## What biaxial strain in the (100) plane brings BaTiO3 (Amm2) to the wanted strain normal to the plane

We look for the biaxial strain in the (100) plane that brings the strain normal to the plane of BaTiO3 (Amm2) to 1.371 %, allowing a deviation of 0.100 %. Each run uses PBEsol in VASP. Only the settings -2, -1, +1 and +2 % are available for the runs, so the answer has to be one of these.

A first run is made at +1 %, and it gives -0.660 %. It is known that a crystal that is stretched in a plane usually gets thinner across it. Since the value so far is too low, this points the search toward -2 %, and that setting gives 1.357 %. The search is therefore complete after two runs, with the result within the tolerance.